Finding the strain along [100] under uniaxial stress at which Mn3CuAu2Sn2 (Amm2) reaches a target maximum atomic spin moment

For Mn3CuAu2Sn2 (Amm2), which strain along [100] under uniaxial stress brings the maximum atomic spin moment to 3.19 μB? We accept a result within 0.01 μB. Calculations are done with vdW-DF-C09, using SIESTA 5.4.2. The setting is limited to a fixed set. It can take -1, 0, +1 and +2 %, and nothing in between.

We start at 0 %. The result is 3.15 μB.

That is below the target. A single run cannot tell the direction, so we also try +1 %. It gives 3.19 μB. This is within the tolerance. The search ends after two runs.